Tuning the ionisation energy of Al2GaAs3 (P3m1) by thickness of a film with (11-20) faces

The question addressed here is at which thickness of a film with (11-20) faces the ionisation energy of Al2GaAs3 (P3m1) comes to 5.17 eV within 0.01 eV. Calculations with PBE in GPAW provide the answer. The crystal structures were relaxed beforehand with r2SCAN. Calculations are available only at the settings 4, 6, 8 and 10.1 Å.

The opening run is made at 10.1 Å and gives 5.08 eV. The value from the first run, made at the end of the available range, is too low. The search accordingly moves to the settings that remain on one side, beginning with 8 Å, which gives 5.12 eV.

Continuing in the same direction, the next run at 6 Å gives 5.17 eV. The target of 5.17 eV is thereby met within the tolerance, and the search ends after three runs.

The following table gives all runs in the order in which they were carried out.

| thickness (Å) | ionisation energy (eV) |
|---|---|
| 10.1 | 5.08 |
| 8 | 5.12 |
| 6 | 5.17 |